**Volume per atom of GaIn3N4 (Pm) as a function of share of In replaced by Al**

Calculations in UPET 0.3.1 with PET-OMAD-S are used here. They should find the share of In replaced by Al at which GaIn3N4 (Pm) reaches a volume per atom of 14.42 Å³, within 0.20 Å³. Each run must use one of the listed settings. These are 0, 33.3, 50, 83.3 and 100 %.

First try: 50 %. This gives 12.51 Å³. That is too low. One run does not show which way to go. So a second run follows at 0 %. It gives 14.43 Å³. Close enough. The target of 14.42 Å³ is reached, and the search ends after two runs.